The density of InP (zinc blende) depends on the share of P replaced by Sb. Using PBEsol in VASP, we search for the setting that brings it to 5.491 g/cm³, within 0.050 g/cm³. Each run must use one of the following settings: 0, 25, 50, 75 and 100 %.

At 50 %, the calculation yields 5.329 g/cm³.

This is too low. Since a single run does not show in which direction to proceed, a second run is made at 75 %. It gives 5.522 g/cm³.

With this value the target of 5.491 g/cm³ is met within the tolerance, and the search is finished.

If one interpolates between the runs, the value 5.491 g/cm³ itself corresponds to a setting of about 71.0 %.